We determine, through calculations with MACE-MPA-0 in MACE, the biaxial strain in the (001) plane at which the volume per atom of YAlO3 (Imma) equals 10.513 Å³ within 0.030 Å³. Only the settings -2, -1, 0, +1 and +2 % were available for the calculations, and any answer must be drawn from them.

A first calculation at 0 % gives 10.420 Å³. The value so far was too low. Because stretching a crystal usually gives it more volume, the next run used +1 %, which gave 10.571 Å³. No setting reached the target. The neighbouring settings 0 % and +1 % bracket 10.513 Å³, but neither result falls within the tolerance. The closer of the two is +1 %, at 10.571 Å³, and a straight line between the two results reaches the target at about +0.6 %.